We search for the pressure at which the elastic constant C44 of LaPb3 (Cu3Au type) reaches 37 GPa within 1 GPa, using PBEsol calculations in VASP 6.6.1. The available settings are limited to 0, 2, 4 and 8 GPa.

A first run at 0 GPa gives a value of 32 GPa. The result at the extreme setting lies below the target, which leaves settings on a single side. Of these, 2 GPa is the next to run, and it returns 37 GPa. This value is within the tolerance, which ends the search.